This section searches 11 crystals that contain oxygen for one with a maximum zone-centre phonon frequency without LO shift of 2809.53 cm⁻¹. A deviation of 30.00 cm⁻¹ is allowed. Each candidate is calculated separately with PBE+D3(BJ) in VASP.

Earlier calculations give the volume per atom for every candidate. We collect them in the following table.

```
candidate  structure  volume per atom (Å³)
ScBiS2O       P4/nmm                  19.8
AsPO4           Pnma                  12.8
Ca2O            R-3m                  21.0
AlHO2           Pnma                   7.4
In2IBrO2        P4mm                  21.0
LuScBr2O2       P4mm                  18.6
ZnCdO2          P3m1                  14.3
KNbSb2O6        P4mm                  15.8
SnO2          P6_3mc                  13.3
CuAuO4F2          C2                  13.3
BiClO         P4/nmm                  18.6
```

The choice of candidate follows earlier results. For crystals that contain oxygen, the maximum zone-centre phonon frequency without LO shift mostly falls as the volume per atom rises.

1. The first crystal to be calculated is BiClO. It gives 465.96 cm⁻¹.
2. This result is too low. So the next candidate should have a smaller volume per atom. I chose AlHO2, with a volume per atom of 7.4 Å³. It gives 2814.28 cm⁻¹.

The result lies within the tolerance. This crystal is the answer, found after two runs.